Using PET-OMat-S in UPET, we look for the biaxial strain in the (001) plane at which the volume per atom of TaWMo (Fmm2) equals 16.899 Å³ to within 0.030 Å³. Keep in mind that calculations are available only at -1.6, -0.8, 0, +0.8 and +1.6 %, so the answer has to be one of these settings.

The first run, at 0 %, gives 16.638 Å³.

So far the result is too low. Recall that stretching a crystal usually gives it more volume. Following that, we try +0.8 % next and obtain 16.771 Å³.

Fitting a straight line to the last two results suggests +1.57 %. Rounding to the nearest available setting, we run +1.6 % and get 16.906 Å³.

With 16.906 Å³ at +1.6 %, we are within the tolerance, so the search ends here.